The task here is to pick out, from 10 crystals of space group P4mm that contain oxygen, one with a lattice parameter a of 4.01 Å to within 0.01 Å. The lattice parameter a is calculated one crystal after another, using MS2 in VASP 6.6.1.

Each candidate's mean atomic mass is already available. The list:

| candidate | mean atomic mass (u) |
|---|---|
| HfPbO3 | 87 |
| MgTiO3 | 24 |
| BaZr2PbO6 | 62 |
| MgHfO3 | 50 |
| BaTiO3 | 47 |
| SnPbO3 | 75 |
| KNbO3 | 36 |
| PbTiO3 | 61 |
| TiGeO3 | 34 |
| MgZrO3 | 33 |

Guide for the choice: in earlier results for crystals of space group P4mm that contain oxygen, those with a higher mean atomic mass mostly also have a larger lattice parameter a. BaZr2PbO6 goes first and comes out at 4.16 Å. Too high. Going to a lower mean atomic mass, I picked KNbO3 (36 u), which gives 4.02 Å. KNbO3 meets the target of 4.01 Å with 4.02 Å, after two runs.